To find the strain along [11-20] under uniaxial stress at which the volume per atom of AlN (wurtzite) is 10.444 Å³, within 0.008 Å³, I ran a series of calculations with PET-OMAD-S in UPET. The settings open to us are -2.25, -1.5, -0.75 and 0 %, and no other values can be run.

My starting point was 0 %, and the result there was 10.466 Å³. Since the value was too high and stretching a crystal usually gives it more volume, the sensible next step was -0.75 %. It gave 10.425 Å³. No setting reached the target in the end. -0.75 % and 0 % are neighbours among the available settings, and 10.444 Å³ lies between their results, yet neither result falls within the tolerance. The closer of the two is -0.75 %, with 10.425 Å³, and a straight line between them reaches the target at about -0.40 %.